## Screening crystals of space group Imm2 for a target band gap

Using PBE in CP2K, I went through 9 crystals of space group Imm2 one at a time to find one with a band gap of 1.549 eV, allowing 0.060 eV. I used structures that had been relaxed beforehand with PBEsol. The table below gives the known mean atomic mass of each candidate.

| candidate | mean atomic mass (u) |
|---|---|
| CoNiPtSi6 | 53.5 |
| Nb2P2SeS | 59.8 |
| Mg2Cd3O5 | 46.6 |
| NbAg3Se4 | 91.6 |
| Nb6AsP5 | 65.6 |
| Al2In3N5 | 46.8 |
| Sc3AlInN5 | 34.7 |
| AlB2AsP2 | 30.9 |
| LaLuAl2O6 | 46.4 |

Among crystals of space group Imm2, earlier results showed mean atomic mass and band gap mostly moving in opposite directions: a higher mean atomic mass usually meant a smaller band gap. This guided the choice. The first candidate was LaLuAl2O6, and its band gap came out as 4.482 eV. That was too high, so I took a crystal with a higher mean atomic mass next: NbAg3Se4, with a mean atomic mass of 91.6 u. It gave 0.000 eV. Since the value was too low, I went for Nb6AsP5, with a lower mean atomic mass of 65.6 u. It came out at 0.000 eV. The result fell short, so the next pick was Mg2Cd3O5, which has a lower mean atomic mass (46.6 u). That gave 0.663 eV. After four runs, I stopped the search with nothing found. The target was 1.549 eV. The results and the search rule put the wanted mean atomic mass between 46.4 u and 46.6 u, and no candidate left untried had a mean atomic mass there. The nearest we got was Mg2Cd3O5, with 0.663 eV.